## Finding the biaxial strain in the (110) plane at which Mg2GeO4 (spinel) reaches a target volume per atom

Using VASP with PBEsol, we search for the biaxial strain in the (110) plane that gives Mg2GeO4 (spinel) a volume per atom of 10.20 Å³, accepting any result within 0.02 Å³ of this value. The setup permits computations at -1, 0, +1 and +2 %, and no further settings are included in the series.

A first calculation at 0 % gives a value of 10.07 Å³. As the current result is too low and stretching a crystal usually gives it more volume, the search continues on the side this indicates, with +1 %. That run gives 10.21 Å³. Since this falls inside the tolerance, the search ends, after two runs in total. An interpolation between the calculated points indicates that the value would equal 10.20 Å³ at roughly +0.93 %.